Question: which of 11 crystals that contain zirconium has a formation energy of -0.7929 eV/atom, within 0.0400 eV/atom? The formation energy is calculated with BLYP in VASP, one candidate at a time. The volume per atom of each candidate is known from earlier calculations. The table lists them.

| candidate | structure | volume per atom (Å³) |
|---|---|---|
| ZrHf3N4 | Pmmm | 12.20 |
| Zr3HfC4 | P4/mmm | 13.38 |
| ZrTiSi | P-62m | 18.32 |
| Zr3Hf3N8 | R-3m | 13.92 |
| Zr3Si3N8 | R-3m | 11.44 |
| ZrHfCN | P4/mmm | 12.77 |
| ZrNbFe2 | Amm2 | 15.83 |
| Zr2TiSi2 | P4/mbm | 18.43 |
| ZrNbIr2 | Amm2 | 18.42 |
| Zr3VC4 | Cmmm | 12.48 |
| Zr3TaC4 | Cmmm | 12.97 |

The choice follows a trend seen in earlier results for crystals that contain zirconium. There, a larger volume per atom mostly means a higher formation energy.

Starting with Zr3Hf3N8 gives a formation energy of -1.6686 eV/atom. That is too low. So the next candidate has a larger volume per atom: ZrNbIr2, with 18.42 Å³. It gives -0.7881 eV/atom. This is the one that was looked for, with the target of -0.7929 eV/atom met.